**Selecting one of the crystals that contain hafnium by its effective electron mass**

The search covers 14 crystals that contain hafnium. The goal is an effective electron mass of 0.344 mₑ, within 0.020 mₑ. Each candidate is calculated in turn with LAK in VASP 6.6.1. Before these calculations, all crystal structures had been relaxed with PBE.

Earlier calculations give the band gap for each candidate. They are listed below.

\begin{tabular}{lrr}
\hline
candidate & structure & band gap (eV) \\
\hline
Ba2CaHf3O9 & Amm2 & 4.387 \\
Ba2Hf2N3Cl3 & P-4m2 & 0.658 \\
ZrHfSiGeO8 & I-4 & 4.942 \\
HfSi2GeO8 & I-4m2 & 2.118 \\
Sr2HfSnO6 & C2/m & 4.895 \\
HfGeSn2N4 & Cm & 1.663 \\
HfAl2SnO6 & P4/mmm & 2.019 \\
HfSiC2 & P6\_3mc & 1.578 \\
Mg2HfGeO6 & R3 & 4.652 \\
Sr2HfPbO6 & P4/mmm & 1.120 \\
HfTi3S8 & P-4m2 & 0.577 \\
Sr2HfPbO6 & P4/m & 1.735 \\
Sr2HfTiO6 & C2/m & 3.275 \\
Hf2GeN4 & Pm & 2.089 \\
\hline
\end{tabular}

Among crystals that contain hafnium, those with a larger band gap mostly have a larger effective electron mass. Earlier results show this. The search uses it.

Ba2CaHf3O9 goes first and gives 0.649 mₑ.

Since this exceeds the target, the search moves to a smaller band gap. Sr2HfTiO6 has 3.275 eV and gives 0.850 mₑ.

Against the rule of thumb, Sr2HfTiO6 moved the result further from the target. The band gap alone does not settle it. The search continues. We need a lower value, so we choose Hf2GeN4 with its smaller band gap of 2.089 eV. It gives 0.415 mₑ.

The linear estimate from the last two results is a band gap of about 1.895 eV. Among the remaining candidates, HfAl2SnO6 is nearest, with 2.019 eV. The result is 0.572 mₑ.

HfAl2SnO6 moved the result the wrong way despite its band gap. The band gap does not decide everything. The search continues. Since the value is too high, the next candidate should have a smaller band gap. That is Sr2HfPbO6 (P4/m), at 1.735 eV, and it yields 0.349 mₑ.

Its value meets the target of 0.344 mₑ. This is the crystal that was looked for.